Problem: determine the pressure that gives Y (hcp) an elastic constant C33 of 79.70 GPa ± 0.80 GPa. Method: PET-OMAD-S, as run in UPET. Only the settings 0, 1, 2 and 4 GPa can be computed.

At 0 GPa, the starting point, the result is 64.74 GPa.

An extreme setting was used first, and the value it produced is below the target. Because no setting lies further out, the search proceeds inward to 2 GPa, which gives 71.41 GPa.

From a linear estimate based on the last two runs, the target should be reached at roughly 4.5 GPa. The nearest available setting is 4 GPa, so the next run is made there. It gives 80.15 GPa.

This meets the target of 79.70 GPa within the tolerance. The search is complete.